# Finding the isotropic strain that gives KBr (rock salt) a chosen band gap

We want to know at which isotropic strain the band gap of KBr (rock salt) reaches 4.24 eV, within 0.01 eV. We answer this with PBE calculations in the unnamed code. Runs are available at -3, -2.5, -2, -1.5, -1, -0.5, 0, +0.5, +1, +1.5, +2, +2.5 and +3 % and at no other settings.

Starting at 0 %, we get a result of 4.31 eV.

This is too high. With a single run we cannot tell which direction to move, so a second run is made at −1 %. It gives 4.39 eV.

From the last two results, a linear estimate places the target at roughly +0.87 %. The run at +1 %, the nearest available setting, yields 4.24 eV.

With this result inside the tolerance, we stop after three runs.